Target: a lattice parameter c of 6.74 Å, within 0.04 Å. Candidates: 8 crystals of space group P4/mbm that contain fluorine. Method: PBE in Quantum ESPRESSO 7.5, one calculation per candidate.

Each candidate's mean atomic mass is already available. Here they are.

```
candidate,mean atomic mass (u)
Cs3TiF7,52.69
RbTlF4,60.97
K3TiF7,27.10
Cs3NiF5,61.38
Rb3TiF7,39.75
RbBF4,28.71
RbScF4,34.40
Cs3CuF5,61.92
```

Among crystals of space group P4/mbm that contain fluorine, a higher mean atomic mass has mostly gone with a larger lattice parameter c in earlier results. That is used here to pick candidates.

The search opens with Cs3NiF5, and the result is 6.56 Å. Since the value falls short, we turn to Cs3CuF5, with a higher mean atomic mass of 61.92 u. The result is 6.72 Å. The candidate Cs3CuF5 meets the target with 6.72 Å, after two runs.